### Which strain along [100] under uniaxial stress brings the band gap of Ge4Te3Se (Pm) to a set value?

The task is to find the strain along [100] under uniaxial stress at which Ge4Te3Se (Pm) has a band gap of 0.27 eV, within 0.01 eV. Calculations with LDA in GPAW with local orbitals provide the answer. A separate r2SCAN+rVV10 relaxation fixed the crystal structures before this step. For this task, you pick your runs from -1.6, -0.8, 0, +0.8 and +1.6 % and from nothing else.

At -1.6 %, the first calculation yields 0.38 eV. The first value is too high, and the setting behind it already lies at the edge of the range. The remaining candidates all lie on one side, and -0.8 % comes next. It yields 0.37 eV. Still short of the target, you push on to 0 %. The result is 0.33 eV. The result approaches the target without reaching it, so +0.8 % comes next and gives 0.29 eV. The direction is right and the step too small. A run at +1.6 %, further on, gives 0.26 eV. With this result the search is complete.